A crystal with an electronic permittivity of 5.9 within 0.2 is sought among 12 crystals that contain sodium. The calculations, performed one candidate at a time, employ PBEsol in VASP. Previously calculated values of the band gap are available for all candidates and are reported in the table that follows.

| candidate | band gap (eV) |
|---|---|
| CsRbNa2Be2F8 (P3) | 6.289 |
| NaTlCl2 (P4/mmm) | 2.730 |
| NaF (rock salt) | 6.178 |
| NaSrSb (half-Heusler) | 1.569 |
| Na3BS3 (C2/c) | 2.474 |
| NaLiBr2 (P4/mmm) | 4.370 |
| Na3Lu2YS6 (C2/m) | 2.098 |
| NaLi2Y3S6 (C2/m) | 1.941 |
| Na2AgI3 (P-3m1) | 2.342 |
| K3NaTeSeO6 (P3) | 3.836 |
| K3NaSe2O6 (P-3) | 4.281 |
| NaIO3 (P2_13) | 3.797 |

As earlier results for crystals that contain sodium show, candidates whose band gap is larger usually have an electronic permittivity that is lower. The search is steered by this trend.

The initial candidate, Na3Lu2YS6, returns an electronic permittivity of 5.5.

The result being too low, the search proceeds to NaSrSb, whose band gap of 1.569 eV is smaller. It returns 6.8.

A linear estimate places the target at a band gap of about 1.935 eV. Among the candidates still available, NaLi2Y3S6 (1.941 eV) lies nearest and returns 5.9.

Its result meets the target of 5.9, so this is the crystal that was looked for.